Here is our question. At which biaxial strain in the (001) plane does the minimum direct gap of Ta2O5 (Pmm2) reach 4.90 eV, within 0.01 eV? We answer it with PBE0@PBE calculations in GPAW. Keep in mind how the structures were prepared. They were relaxed earlier with PBE. Keep in mind that only a few settings are available. They are -2, -1, 0, +1 and +2 %.

First we try 0 %. We obtain 5.07 eV. This value is too high. One run does not tell us which way to go. So we make a second run at -1 %, which gives 5.13 eV. A linear estimate from the last two runs points to about +2.8 %. We cannot use that exact value. The closest setting is +2 %, and it gives 4.90 eV. This is within the tolerance. So the search stops here.